Worked exercise: from a list of 14 crystals that contain zinc, identify one with an elastic constant C13 of 96 GPa, give or take 3 GPa. The calculations use SevenNet-0+D3(BJ) in SevenNet and are done one by one.

The following table lists the formation energy of the candidates, as found in earlier calculations.

\begin{tabular}{lrr}
\hline
candidate & structure & formation energy (eV/atom) \\
\hline
Mg4ZnCdO6 & P-3m1 & -2.306 \\
MgZnF4 & P-42\_1m & -2.912 \\
Zn2HgO3 & R3 & -1.028 \\
Zn2PI & R3m & -0.365 \\
Zn2Cd2SeS3 & R3m & -0.701 \\
ZnGaTlO4 & R3m & -1.392 \\
MgZnCd2O4 & P3m1 & -1.531 \\
Mg2Zn3Cd2Te7 & R3m & -0.497 \\
ZnAlAsSe & R3m & -0.545 \\
Mg2Zn3Cd2S7 & R3m & -0.974 \\
ZnBeCdTe3 & P3m1 & -0.310 \\
MgHf2ZnO6 & R3 & -2.989 \\
Zn2GeSnO6 & R3 & -1.639 \\
ZnCdHgTe3 & P3m1 & -0.277 \\
\hline
\end{tabular}

Among crystals that contain zinc, a higher formation energy has mostly gone with a lower elastic constant C13 in earlier results, and this guides which candidate to try.

1. Starting with ZnCdHgTe3, the calculation gives 34 GPa.
2. To bring the value up, we move to Mg4ZnCdO6, whose formation energy of -2.306 eV/atom is lower. Its result is 94 GPa.

The search is complete: Mg4ZnCdO6 gives 94 GPa, found after two runs.